WSiGe (I4mm): adjusting pressure to reach a wanted lattice parameter c

For WSiGe (I4mm), we look for the pressure that brings the lattice parameter c to 7.89 Å, allowing a tolerance of 0.01 Å. Each run is a calculation with r2SCAN in GPAW 26.7.0. The calculations are limited to a fixed set of settings, namely 0, 3, 6 and 12 GPa, and no values in between are available.

The first run, at 0 GPa, gives 8.00 Å. The value so far is too high. Since pressure usually shortens the lattice parameters, the next setting should lie on the side this indicates, and so we take 6 GPa, which gives 7.94 Å. Treating the last two runs as lying on a straight line, the target falls at about 11.0 GPa. At 12 GPa, the nearest available setting, we find 7.88 Å. The result is close enough to the target of 7.89 Å, and no further runs are needed.

For reference, all of these runs are collected here in the order they were carried out.

```
pressure (GPa)  c (Å)
0                8.00
6                7.94
12               7.88
```